Determination of the biaxial strain in the (0001) plane at which ZnBeTeSe (P3m1) attains a prescribed minimum direct gap

The biaxial strain in the (0001) plane at which the minimum direct gap of ZnBeTeSe (P3m1) attains 2.69 eV, to within 0.01 eV, is to be determined. For this purpose, calculations are carried out with PBE0@PBE using GPAW. The structures used here had previously been relaxed with PBE. The settings open to calculation are restricted to -1.5, -0.75, 0, +0.75 and +1.5 %.

The starting point is 0 %, for which 2.78 eV is found. Because the value is too high and the direction of the required change is not yet known, a second calculation is performed at -1.5 %. The result is 2.85 eV.

A linear estimate from the last two runs places the target at about +1.93 %. The run is therefore made at +1.5 %, the nearest available setting, and yields 2.68 eV. With this result the target of 2.69 eV is reached within the tolerance, and the search is ended.